I had 9 crystals that contain cadmium and wanted one with a Young's modulus of 44 GPa, give or take 2 GPa. Using PET-OMat-S in UPET, I calculated the Young's modulus for one candidate after another. Before choosing, it helps to look at the mean nearest-neighbour distance of the candidates, which earlier calculations have already supplied. The table below gathers them.

| candidate | mean nearest-neighbour distance (Å) |
|---|---|
| Mg2ZnCdS4 (Pm) | 2.43 |
| Cd2SiSnP4 (I-4) | 2.39 |
| AlCdSbS (R3m) | 2.48 |
| In4CdP4S (R3m) | 2.56 |
| Mg3Be2CdTe6 (Cm) | 2.61 |
| MgZnCd2Se4 (Amm2) | 2.57 |
| CdAg2SnTe3S (Cc) | 2.65 |
| Cd4Bi6ICl (C2) | 2.86 |
| CdSnSbP (R3m) | 2.62 |

For crystals that contain cadmium, earlier results show a clear tendency: a larger mean nearest-neighbour distance mostly comes with a lower Young's modulus. I let this guide the choice.

The first candidate is AlCdSbS, and its Young's modulus comes out as 57 GPa. The value is too high, so the next candidate has a larger mean nearest-neighbour distance: MgZnCd2Se4, at 2.57 Å, giving 48 GPa. A linear estimate points to a mean nearest-neighbour distance of roughly 2.61 Å. Among the remaining crystals, Mg3Be2CdTe6 is closest at 2.61 Å, and its result is 43 GPa. This is the crystal I was looking for, and the search ends after three runs.